A target elastic constant C12 among crystals of space group R3 that contain oxygen

The goal is an elastic constant C12 of 147.43 GPa, with a tolerance of 1.00 GPa, among 10 crystals of space group R3 that contain oxygen. We work through them one by one with SevenNet-l3i5 calculations in SevenNet.

So before starting, here is the formation energy of each candidate, as found in earlier calculations.

| candidate | formation energy (eV/atom) |
|---|---|
| MgZnSi2O6 | -2.41 |
| GdGa3O6 | -2.18 |
| ZnCdGeSnO6 | -1.46 |
| Lu2ScAlO6 | -3.40 |
| ScTiGa2O6 | -2.45 |
| LuSc2AlO6 | -3.39 |
| MgZnSn2O6 | -1.80 |
| PbSb2O6 | -1.18 |
| MgZnGe2O6 | -1.84 |
| ScIn3O6 | -2.04 |

The choice is guided by earlier results for crystals of space group R3 that contain oxygen, in which a higher formation energy mostly came with a lower elastic constant C12. The first candidate is ZnCdGeSnO6, which gives 138.42 GPa. We're under the target, so the next candidate should have a lower formation energy. MgZnSn2O6 has -1.80 eV/atom, and it comes out at 122.77 GPa. The rule of thumb doesn't hold for MgZnSn2O6: the result got further from the target, so other things matter besides the formation energy. We're under the target, so the next candidate should have a lower formation energy. MgZnSi2O6 has -2.41 eV/atom, and it comes out at 151.37 GPa. The value is above the target, so we move to GdGa3O6, with its higher formation energy of -2.18 eV/atom. It gives 146.96 GPa. This is close enough to the target of 147.43 GPa, so the search can stop with this crystal.